Searching crystals of space group P-3m1 for a given formation energy

Which of 12 crystals of space group P-3m1 has a formation energy of −0.9206 eV/atom, within 0.1000 eV/atom? The formation energy is calculated with MACE-MPA-0+D3(BJ) in MACE, one candidate at a time.

The mean nearest-neighbour distance of the candidates, from earlier calculations, is as follows.

```
candidate   mean nearest-neighbour distance (Å)
ZrHf3Se8                                   2.67
Bi4Sb2Se3                                  2.97
BeS                                        2.08
Al2CdSnO6                                  1.93
Mg3SeS2                                    2.61
ZrHf4Se10                                  2.67
Sr3MgNb2O9                                 2.15
BaMg2As2                                   2.82
Hf2SeS3                                    2.56
Sc2O3                                      2.10
Hf2Se3S                                    2.62
TiSn4S10                                   2.54
```

For crystals of space group P-3m1, earlier results show that mean nearest-neighbour distance and formation energy mostly rise together: a larger mean nearest-neighbour distance usually means a higher formation energy. The choice follows from this. We begin with ZrHf3Se8. Its formation energy comes out as −1.3725 eV/atom. The value falls short of the target, which points to a crystal with a larger mean nearest-neighbour distance. BaMg2As2 has 2.82 Å, and its calculation gives −0.9530 eV/atom. This is the crystal we were looking for, so the search ends here.